Finding the strain along [100] under uniaxial stress that gives AlGaIn4N6 (Cm) a target band gap

For AlGaIn4N6 (Cm), find the strain along [100] under uniaxial stress that gives a band gap of 1.53 eV, to within 0.01 eV. You compute each setting with HSE06@PBE in GPAW 26.7.0. The crystal structures were relaxed with r2SCAN before these calculations. You can run the calculation only at -3.6, -2.4, -1.2 and 0 %.

At -2.4 %, the first calculation yields 1.57 eV. The value is above the target. A single run gives no direction, so you try 0 % next and get 1.62 eV. A straight line through the two latest points meets the target at roughly -4.3 %. At -3.6 %, the nearest setting, the result is 1.53 eV. This lies within the tolerance, so the search stops.